In this exercise, the biaxial strain in its plane is varied until the minimum direct gap of ZrTiPtS6 (single layer) equals 1.508 eV within 0.005 eV. The values are calculated with r2SCAN using GPAW. The search is restricted to the settings at which runs can be performed, namely 0, +0.75, +1.5 and +3 %.

The first run, at 0 %, gives 1.449 eV.

The first run was placed at one end of the range of settings, and its result came out too low. Only settings on one side are left to try, so the search moves to +1.5 %, which gives 1.506 eV. The result therefore meets the target within the tolerance. In total, two runs were needed.